The task is to find, among 9 sheets that contain arsenic, one with a band gap of 0.685 eV to within 0.070 eV. Candidates are calculated one by one with PBE+D3(BJ) in the unnamed code. The mean nearest-neighbour distance of each candidate is known from earlier calculations and is listed below.

<table>
<tr><th>candidate</th><th>form</th><th>mean nearest-neighbour distance (Å)</th></tr>
<tr><td>TiAsCl</td><td>single layer</td><td>2.51</td></tr>
<tr><td>TaAsCl</td><td>single layer</td><td>2.59</td></tr>
<tr><td>GeAsSe</td><td>2 layers</td><td>2.41</td></tr>
<tr><td>Hg3AsSe3SI</td><td>3 layers</td><td>2.53</td></tr>
<tr><td>In2Bi2As3Br3</td><td>2 layers</td><td>2.74</td></tr>
<tr><td>As4P3I3</td><td>single layer</td><td>2.46</td></tr>
<tr><td>AsPS3</td><td>2 layers</td><td>2.17</td></tr>
<tr><td>As2O3</td><td>2 layers</td><td>1.81</td></tr>
<tr><td>TaAsBr</td><td>single layer</td><td>2.61</td></tr>
</table>

Among sheets that contain arsenic, a larger mean nearest-neighbour distance has mostly gone with a smaller band gap in earlier results, and the choice is guided by this. The search begins with GeAsSe, which gives 1.647 eV. The value lies above the target, so TaAsBr, whose mean nearest-neighbour distance of 2.61 Å is larger, is calculated next, giving 0.000 eV. Drawing a straight line through the two latest results gives a mean nearest-neighbour distance of roughly 2.53 Å. Hg3AsSe3SI, with 2.53 Å, is nearest among those remaining and returns 0.774 eV. The result exceeds the target. The next candidate is therefore TaAsCl, whose mean nearest-neighbour distance is larger at 2.59 Å, and it yields 0.000 eV. Outcome: no match found. The results gathered, taken together with the rule that steered the search, place the mean nearest-neighbour distance of the wanted crystal between 2.53 Å and 2.59 Å. No remaining candidate has a mean nearest-neighbour distance in that interval. Closest result: Hg3AsSe3SI, with 0.774 eV.